Among 13 crystals that contain tin we look for a crystal whose density is 5.16 g/cm³ to within 0.10 g/cm³. Each candidate is calculated separately with r2SCAN+D3(BJ), using VASP 6.6.1. The mean atomic mass of each candidate is known beforehand. The values are:

\begin{tabular}{lrr}
\hline
candidate & structure & mean atomic mass (u) \\
\hline
ZrSnSe3S & Pm & 79.8 \\
TaSnS4 & P3m1 & 71.3 \\
CdSnO2 & P4mm & 65.8 \\
GeSn2Pb3P6 & P31m & 93.1 \\
SnTe2 & P6\_3mc & 124.6 \\
SiSnN2 & P-6m2 & 43.7 \\
Ag2AuSn & Pm & 132.9 \\
ZrHfSnTe6 & P3m1 & 128.2 \\
ZrTi2Sn2Se10 & C2/m & 80.9 \\
SnS2 & Ibam & 60.9 \\
ZnSn5O6 & P4mm & 62.9 \\
ZrSn3S8 & P-3m1 & 58.7 \\
SnS2 & P6\_3/mmc & 60.9 \\
\hline
\end{tabular}

The choice is guided by a trend seen in earlier results for crystals that contain tin: where the mean atomic mass is higher, the density is mostly higher.

The calculation for TaSnS4, the first candidate, gives a density of 5.56 g/cm³. The last value is too high. Choosing a lower mean atomic mass leads to CdSnO2, with a mean atomic mass of 65.8 u, which gives 6.54 g/cm³. The result for CdSnO2 moved away from the target, contrary to the rule of thumb. The mean atomic mass is therefore not all that determines the result. The search continues. Since the value exceeds the target, we turn to a crystal with a lower mean atomic mass, SiSnN2 (43.7 u). Its result is 5.14 g/cm³. Its result lies within the tolerance, so this is the crystal that was looked for.